**Tuning the in-plane stress of SiGe5N8 (Pm) by biaxial strain in the (001) plane**

The question is at which biaxial strain in the (001) plane the in-plane stress of SiGe5N8 (Pm) equals 11.27 GPa, to within 1.00 GPa. It is answered by r2SCAN calculations carried out in VASP. Runs are available only at the following settings: -3, -1.5, +1.5 and +3 %.

First run: setting -3 %, result -12.50 GPa. Because more stretching needs more tensile stress, and the value obtained so far is too low, the search moves to -1.5 %. This run gives -6.01 GPa. Assuming a linear dependence between the last two runs gives +2.5 %. The closest setting available, +3 %, yields 10.77 GPa. At +3 %, with 10.77 GPa, the condition is fulfilled, and the search ends after three runs.

All runs described above are listed below in order of execution.

| strain (%) | in-plane stress (GPa) |
|---|---|
| -3 | -12.50 |
| -1.5 | -6.01 |
| 3 | 10.77 |